# A search over strain along [010] under uniaxial stress for a chosen minimum direct gap of ZnCdSeS (Pmc2_1)

The aim was to find the strain along [010] under uniaxial stress at which the minimum direct gap of ZnCdSeS (Pmc2_1) reached 1.497 eV, within 0.006 eV. This was done with r2SCAN calculations in VASP. The crystal structures had been relaxed with PBEsol before these calculations were made. Runs could be performed only at -1.2, 0, +1.2 and +2.4 %.

The first value obtained, at 0 %, was 1.577 eV. The value lay above the target, but one run did not indicate the direction of change. A second run at -1.2 % gave 1.613 eV. Drawing a straight line through the last two results placed the target near +2.7 %. The closest setting available was +2.4 %, and it gave 1.494 eV. Since this fell within the tolerance, the search stopped after three runs.

The runs were recorded as follows, listed in the order of execution.

| strain (%) | minimum direct gap (eV) |
|---|---|
| 0 | 1.577 |
| -1.2 | 1.613 |
| 2.4 | 1.494 |